The search covers 9 crystals of space group P-43m for a band gap of 2.15 eV ± 0.09 eV. Each candidate is calculated separately with r2SCAN+D3(BJ)-ATM in the unnamed plane-wave code.

Earlier calculations provide the following formation energies for the candidates.

\begin{tabular}{lr}
\hline
candidate & formation energy (eV/atom) \\
\hline
Hg4Te3Se & -0.19 \\
Hg4TeSe3 & -0.22 \\
In4SbP3 & -0.28 \\
In4SbAs3 & -0.31 \\
Zn3CdS4 & -0.97 \\
VCu3S4 & -0.75 \\
Zn3BeS4 & -1.08 \\
In4SbN3 & 0.20 \\
In4Bi3Sb & -0.09 \\
\hline
\end{tabular}

Earlier results for crystals of space group P-43m mostly pair a higher formation energy with a smaller band gap. The next candidate is chosen on that basis.

VCu3S4 is calculated first and gives 1.20 eV. The value is too low. Zn3BeS4, whose formation energy is lower at -1.08 eV/atom, gives 3.45 eV. A straight-line estimate gives a formation energy of about -0.89 eV/atom. Of the remaining candidates, Zn3CdS4 at -0.97 eV/atom is nearest. Result: 2.34 eV. The search rule, applied to the data collected, narrows the required formation energy to between -0.97 eV/atom and -0.75 eV/atom. None of the candidates still untested lies inside these limits. Zn3CdS4 came closest, with 2.34 eV. The search is therefore stopped without a crystal that meets the target of 2.15 eV.